Among 9 selenium-doped crystals I want to find one with a change in volume per atom of 2.64 %, within 0.20 %. The change in volume per atom is computed with PBEsol in the unnamed plane-wave code for one candidate after another. Earlier calculations give me the distance to the site's neighbours for each candidate, as follows.

| candidate | crystal structure | defect | mean distance to neighbours (Å) |
|---|---|---|---|
| AlGa4InAs2P4 | Cm | Se-doped, cell of 36 atoms | 2.558 |
| BaLa2PdO5 | P4/mbm | Se-doped, cell of 36 atoms | 2.290 |
| TlAg2I3 | Cmcm | Se-doped, cell of 24 atoms | 2.527 |
| MgTe | R3m | Se-doped, cell of 42 atoms | 2.609 |
| MgCN2 | R-3m | Se-doped, cell of 64 atoms | 1.725 |
| AgGaS2 | I-42d | Se-doped, cell of 32 atoms | 2.504 |
| TiC | rock salt | Se-doped, cell of 54 atoms | 2.347 |
| Al4Bi2O9 | Pbam | Se-doped, cell of 30 atoms | 2.481 |
| NiF2 | rutile | Se-doped, −0.8% biaxial strain in the (001) plane, cell of 24 atoms | 2.202 |

Within selenium-doped crystals, earlier results point to a trend: the distance to the site's neighbours and the change in volume per atom mostly move in opposite directions. I choose the next candidate with this in mind.

My first choice is Se-doped MgTe, with a result of -1.17 %. Since the value lies below the target, I choose a crystal with a smaller distance to the site's neighbours. This is Se-doped BaLa2PdO5 (2.290 Å), which gives 3.97 %. From a linear estimate based on the last two results, the target should lie near a distance to the site's neighbours of 2.373 Å. The closest remaining candidate is Se-doped TiC (2.347 Å). It gives 2.48 %. This is close enough to the target of 2.64 %, so I stop here with this crystal after three runs.